Among 11 films with (11-20) faces, one with an ionisation energy of 5.58 eV, within 0.08 eV, is to be found. Candidates are calculated one by one with PBE in VASP 6.6.1. The crystal structures used here had been relaxed beforehand with PBEsol. Earlier calculations give the band gap of each candidate, listed in the table below.

```
candidate         crystal structure                    film  band gap (eV)
NaNbO3(11-20)                   R3c                   5.5 Å           3.33
Si3Ge(11-20)                   P3m1         3.9 Å, H-capped           2.90
AlTlSeS(11-20)                  R3m                   5.5 Å           2.10
SiGeSn2(11-20)                  R3m         4.3 Å, H-capped           1.73
LiGaO2(11-20)                  R-3m                   5.8 Å           2.56
Ca2IN(11-20)                   R-3m                   7.5 Å           1.34
Al2GaP3(11-20)                 P3m1                   3.9 Å           2.09
AlBP2(11-20)                   P3m1                   3.5 Å           1.18
TlBiS2(11-20)                  R-3m                   4.1 Å           1.89
CaAl2Si2(11-20)                   –  8 Å, Ca at the surface           0.39
Pb5TeSeS3(11-20)                R3m                   4.3 Å           1.55
```

Among films with (11-20) faces, a larger band gap mostly goes with a higher ionisation energy, according to earlier results. This helps us choose the next candidate. A calculation for Ca2IN(11-20) comes first and yields 3.43 eV. Since the value is too low, we look for a larger band gap. NaNbO3(11-20), at 3.33 eV, gives 5.74 eV. A straight line through the last two results puts the target at a band gap of about 3.19 eV. Of the remaining crystals, Si3Ge(11-20) comes nearest (2.90 eV), and it gives 5.59 eV. We can stop here, since Si3Ge(11-20) gives 5.59 eV, close enough to the target of 5.58 eV.